Which of 14 crystals of four elements has a band gap on the k-point mesh of 2.29 eV, within 0.09 eV, is determined with PBE+U in VASP, the band gap on the k-point mesh being calculated for one candidate at a time. A gap below 0.1 eV counts as zero. Earlier calculations give the following values of the formation energy for the candidates.

<table>
<tr><th>candidate</th><th>structure</th><th>formation energy (eV/atom)</th></tr>
<tr><td>AlCo3B6O15</td><td>R3</td><td>-2.41</td></tr>
<tr><td>MgCrAg2F7</td><td>Imma</td><td>-2.63</td></tr>
<tr><td>SrCaCr2F10</td><td>I4/mmm</td><td>-3.32</td></tr>
<tr><td>MnSbO2F2</td><td>C2/c</td><td>-2.31</td></tr>
<tr><td>Eu2MgCdP3</td><td>C2/m</td><td>-0.86</td></tr>
<tr><td>RbCrSiO4</td><td>Cc</td><td>-2.56</td></tr>
<tr><td>CsMnTlO2</td><td>C2/m</td><td>-1.47</td></tr>
<tr><td>Eu2IrRuGe2</td><td>Pmc2_1</td><td>-0.45</td></tr>
<tr><td>Eu2Al2GaGe4</td><td>Cmce</td><td>-0.36</td></tr>
<tr><td>Nb2NiPb3O9</td><td>Cm</td><td>-2.21</td></tr>
<tr><td>Eu2Zn3Ga2Cu12</td><td>R-3m</td><td>-0.09</td></tr>
<tr><td>LiCoAs2O7</td><td>C2</td><td>-1.69</td></tr>
<tr><td>Gd2In6Cd2Pt</td><td>P4/mmm</td><td>-0.43</td></tr>
<tr><td>CoB2O4F</td><td>P3_2</td><td>-2.30</td></tr>
</table>

For crystals of four elements, a higher formation energy has mostly been found together with a smaller band gap on the k-point mesh. The next candidate is chosen on this basis.

For AlCo3B6O15, taken first, the band gap on the k-point mesh is found to be 2.56 eV. The value lies above the target. The next candidate, Nb2NiPb3O9, has a higher formation energy (-2.21 eV/atom) and yields 2.32 eV. The crystal sought is thus found after two runs.